# How the thickness of a film with (11-20) faces can bring SiC (R-3m) to a wanted mean nearest-neighbour distance

In this section I look for the thickness of a film with (11-20) faces that brings the mean nearest-neighbour distance of SiC (R-3m) to 1.6888 Å, within 0.0030 Å, with calculations done in UPET at the PET-OMAD-S level. Only the settings 4.6, 6.1, 7.7 and 9.2 Å were available for the runs.

The first run, at 7.7 Å, gives 1.6778 Å. This is too low, and one run alone does not show which way to go, so a second run was made at 4.6 Å, which gives 1.6356 Å. Because the last step was in the wrong direction, 9.2 Å, on the opposite side, was tried next, and it gives 1.6881 Å. This meets the target of 1.6888 Å within the tolerance, which brought the search to an end.

All the runs discussed so far are summarised below in the sequence in which they were performed.

\begin{tabular}{lr}
\hline
thickness (Å) & mean nearest-neighbour distance (Å) \\
\hline
7.7 & 1.6778 \\
4.6 & 1.6356 \\
9.2 & 1.6881 \\
\hline
\end{tabular}